### Which of the crystals that contain magnesium has the wanted effective hole mass

Target: an effective hole mass of 0.28 mₑ, within 0.06 mₑ. Candidates: 11 crystals that contain magnesium. Each is calculated in turn with PBE, using CP2K. All calculations use structures relaxed earlier with PBEsol. From earlier calculations, the candidates have the following band gaps:

```
candidate            band gap (eV)
Mg4ZrSi2SnN8 (P1)            2.678
MgZnO2 (R-3m)                2.591
Mg2Zn3S5 (R3m)               2.343
Mg2HfSnO6 (R3)               3.537
Lu2MgTiO6 (P4/mmm)           2.063
Mg3Zn3Se2S4 (R3)             2.130
Mg3ZnO4 (C2/m)               3.168
MgZn7S8 (Pm)                 2.307
MgZn3Se4 (Pm)                1.508
MgSc2O4 (I4/mmm)             2.498
MgZnCd2Te4 (P222_1)          1.274
```

The choice uses a trend from earlier results for crystals that contain magnesium: where the band gap is larger, the effective hole mass is mostly larger.

For Mg2Zn3S5, the first candidate, the effective hole mass is 0.52 mₑ. Too high, so next a crystal with a smaller band gap: Lu2MgTiO6, at 2.063 eV. It gives 1.24 mₑ. Against the rule of thumb, the result for Lu2MgTiO6 lies further from the target. Band gap alone does not decide the outcome, and the search goes on. Since the value is too high, the next candidate has a smaller band gap: MgZnCd2Te4, with 1.274 eV. Result: 0.23 mₑ. This is the crystal sought, and the search stops here after three runs.